**Matching a required volume per atom within a set of crystals that contain mercury**

Let us find, among 11 crystals that contain mercury, one whose volume per atom is 26.537 Å³ within 0.600 Å³. We calculate the candidates one by one with LDA in GPAW. Each candidate's mean atomic mass is known in advance and listed here.

```
candidate	mean atomic mass (u)
Hg2TeSe (P3m1)	151.94
Mn4Hg3Pd (Im-3m)	115.99
Au2HgSiSe4 (I-42m)	117.31
Ba2Hg (I4/mmm)	158.42
MgHg2AsP (P3m1)	106.28
Hg3PbF8 (Pm-3m)	80.08
Nb3Hg (Pm-3n)	119.83
Zn5HgSe6 (P3m1)	83.44
ZnHgS2 (R-3m)	82.52
Ag2HgSiTe4 (I-42m)	119.35
InHgS (P4/mmm)	115.82
```

To choose the next candidate, we use a trend from earlier results for crystals that contain mercury: where the mean atomic mass is higher, the volume per atom is mostly larger too.

Starting with Hg3PbF8, we get 14.134 Å³. Since the result is too low, Nb3Hg comes next. Its mean atomic mass of 119.83 u is higher. The calculation gives 17.452 Å³. This is too low, so a crystal with a higher mean atomic mass is chosen next: Hg2TeSe, with a mean atomic mass of 151.94 u. It gives 30.617 Å³. The search ends without finding a suitable crystal. By our rule and the values computed so far, the mean atomic mass should lie between 119.83 u and 151.94 u, yet none of the remaining candidates falls there. The closest result was for Hg2TeSe, which gave 30.617 Å³.